## Searching films that contain titanium for a chosen density of states near the Fermi level

Among 10 films that contain titanium, which one has a density of states near the Fermi level of 1.5 states/eV per atom (within 0.1 states/eV per atom)? We compute candidates singly with PBEsol in VASP 6.6.1. We start from the mean nearest-neighbour distance of the candidates, which earlier calculations provide and the following table shows.

```
candidate      crystal structure                    film  mean nearest-neighbour distance (Å)
HfTi4N5(010)                Immm                   6.4 Å                                2.069
Ti4CN(100)                 I-4m2                   8.3 Å                                2.035
Ti2ZnAg(110)              P4/mmm                   6.0 Å                                2.708
TiWO4(010)                  Cmmm                  10.3 Å                                1.934
TiV2W(110)               Heusler                   6.5 Å                                2.569
TiMo(110)              CsCl type                   6.6 Å                                2.664
ZrHfTi6(0001)                  –  9 Å, Zr at the surface                                2.751
TiPt(001)                   Pmma                  14.5 Å                                2.694
TiNbMo2(010)                Imm2                   4.4 Å                                2.562
HfTi2N3(110)              I4/mmm                   6.5 Å                                2.064
```

Earlier results for films that contain titanium show that those with a larger mean nearest-neighbour distance mostly have a higher density of states near the Fermi level. We use this to guide the choice. The first candidate is TiNbMo2(010), and its density of states near the Fermi level comes out as 1.3 states/eV per atom. The result falls short of the target. Next comes Ti2ZnAg(110), whose mean nearest-neighbour distance is larger at 2.708 Å, and it yields 1.3 states/eV per atom. That is too low, so we take a crystal with a larger mean nearest-neighbour distance: ZrHfTi6(0001), with 2.751 Å. It gives 1.6 states/eV per atom. This meets the target 1.5 states/eV per atom, so this crystal is the one we look for. The search ends after three runs.